**A search among crystals that contain cadmium for a chosen maximum zone-centre phonon frequency without LO shift**

Which of 12 crystals that contain cadmium has a maximum zone-centre phonon frequency without LO shift of 325 cm⁻¹, within 9 cm⁻¹? We calculate the maximum zone-centre phonon frequency without LO shift with Stillinger-Weber in LAMMPS, one candidate at a time. The following table lists the candidates together with their known mean atomic mass.

| candidate | mean atomic mass (u) |
|---|---|
| CdZnS2 (Pmc2_1) | 60.48 |
| Cd7Te5SeS (Cm) | 109.71 |
| Cd2Hg2Te3Se (Pm) | 135.97 |
| Zn5CdHg2Se8 (Pm) | 92.02 |
| CdHg2Se3 (Cm) | 125.08 |
| ZnCd2SeS2 (I-4m2) | 72.22 |
| Cd2Hg3Te4Se (Imm2) | 141.60 |
| Cd5Te2Se2S (Imm2) | 100.73 |
| Cd3Hg3Te5Se (P3m1) | 138.00 |
| Cd2TeSe (P-4m2) | 107.85 |
| Cd7Se2S5 (I-4m2) | 78.94 |
| Cd7HgTe8 (Cm) | 125.52 |

For crystals that contain cadmium, earlier results suggest that the maximum zone-centre phonon frequency without LO shift is mostly lower where the mean atomic mass is higher. We use this as a guide. Starting with Cd7HgTe8, we obtain 202 cm⁻¹. The result lies below the target, so we pick Cd7Se2S5, whose mean atomic mass of 78.94 u is lower. Its result is 380 cm⁻¹. From a straight line through the two most recent results, the target corresponds to a mean atomic mass of about 93.33 u. The closest remaining crystal is Zn5CdHg2Se8 (92.02 u), with a result of 325 cm⁻¹. That is within the tolerance, so the search ends with this crystal.